Here the goal is a density of 6.760 g/cm³ for MgWO4 (P2/c), to within 0.009 g/cm³, by adjusting the biaxial strain in the (100) plane. I did the calculations with PBEsol in VASP 6.6.1. For this I'm restricted to runs at -0.8, 0, +0.8 and +1.6 %.

I started at 0 % and got 6.877 g/cm³.
At this point the value is too high. Since stretching a crystal usually lowers its density, I moved to +0.8 %, which gave 6.819 g/cm³.
Fitting a straight line to the last two points puts the target near +1.61 %, so I ran the closest available setting, +1.6 %, and got 6.761 g/cm³.
That is within the tolerance, so I stopped there.